Selenium vacancies: looking for a suitable defect formation energy

I looked for one of 9 selenium vacancies with a defect formation energy of 1.40 eV within 0.10 eV, calculating the candidates one by one with r2SCAN+D3(BJ) in the unnamed plane-wave code. The table below gives the maximum shift of a host atom for each candidate, taken from earlier calculations.

| candidate | crystal structure | defect | max. shift of a host atom (Å) |
|---|---|---|---|
| GeSeS | P-3m1 | Se vacancy, cell of 53 atoms | 0.23 |
| Al4Se3S | P3m1 | Se vacancy (site 1 of 3), cell of 31 atoms | 0.21 |
| Hf5Te3Se7 | P3m1 | Se vacancy (site 7 of 7), cell of 59 atoms | 0.05 |
| NbW3Se8 | Pmm2 | Se vacancy (site 1 of 4), cell of 23 atoms | 0.26 |
| Hf2SeS3 | P3m1 | Se vacancy, cell of 23 atoms | 0.03 |
| Hf2TeSe2S | P3m1 | Se vacancy (site 1 of 2), cell of 23 atoms | 0.04 |
| Hf3TaSe6S2 | P2/m | Se vacancy (next to 1 Hf and 2 Ta), cell of 35 atoms | 0.49 |
| TaSe2 | P6_3/mmc | Se vacancy, cell of 23 atoms | 0.53 |
| Se | P3_221 | Se vacancy, cell of 26 atoms | 0.41 |

Earlier results for selenium vacancies show that those with a larger maximum shift of a host atom mostly have a lower defect formation energy, and I used that to guide the choice. I started with the Se vacancy in TaSe2, which came out at 1.09 eV. With the result too low, I turned to the Se vacancy in Se, which has a smaller maximum shift of a host atom (0.41 Å), and obtained 1.43 eV. This crystal fits the target, so no further candidates needed checking.